Biaxial strain in the (0001) plane as a route to a target minimum direct gap in Si (P6_3/mmc)

Calculations with PBEsol in FLEUR are used to find the biaxial strain in the (0001) plane at which Si (P6_3/mmc) has a minimum direct gap of 0.61 eV. A deviation of up to 0.03 eV is accepted. The structures were relaxed with a different method, r2SCAN, before these calculations. The available settings are 0, +1, +2 and +3 %, and no others can be run.

The first run, at +3 %, gives 0.45 eV. An end setting was tried first, and the value it gave lies below the target. The remaining candidates are therefore all on one side. +1 % is next and yields 0.79 eV. A straight line through the last two points crosses the target at about +2.1 %. Of the available settings, +2 % is nearest. It gives 0.62 eV. That meets the target within the tolerance, so the search finishes with three runs.